# Selection of crystals of space group Pm that contain arsenic by band gap

The aim is to identify, among 10 crystals of space group Pm that contain arsenic, a crystal whose band gap is 0.270 eV within 0.050 eV. Calculations with PBE in CP2K 2026.2 are performed on one candidate at a time. The atomic positions and cell shapes were taken from earlier relaxations carried out with r2SCAN.

The table below gives the mean atomic mass, known in advance, for every candidate.

\begin{tabular}{lr}
\hline
candidate & mean atomic mass (u) \\
\hline
Al6As5P & 47.29 \\
AlGaInSb2As & 88.33 \\
AlIn2As3 & 80.23 \\
TaNb2AsO10 & 42.98 \\
Al3Ga2In5Sb6As4 & 91.24 \\
Al7Ga2InSb6As4 & 73.67 \\
In6SbAs4P & 95.11 \\
AlGaInAs3 & 72.72 \\
Al2Ga2In2Sb5As & 92.23 \\
Al2GaIn2Sb3As2 & 86.85 \\
\hline
\end{tabular}

Among crystals of space group Pm that contain arsenic, previous calculations indicate that a higher mean atomic mass generally accompanies a smaller band gap. The search is directed accordingly. The first calculation concerns Al6As5P and yields a band gap of 1.441 eV. Since the value exceeds the target, the search turns to a crystal with a higher mean atomic mass, namely Al2GaIn2Sb3As2 (86.85 u). The result is 0.000 eV. A linear estimate based on the last two calculations gives a mean atomic mass of approximately 79.44 u. The search continues with AlIn2As3, whose mean atomic mass of 80.23 u is the nearest available, and obtains 0.268 eV. The value lies within the tolerance of the target, and the crystal sought has been identified after three runs.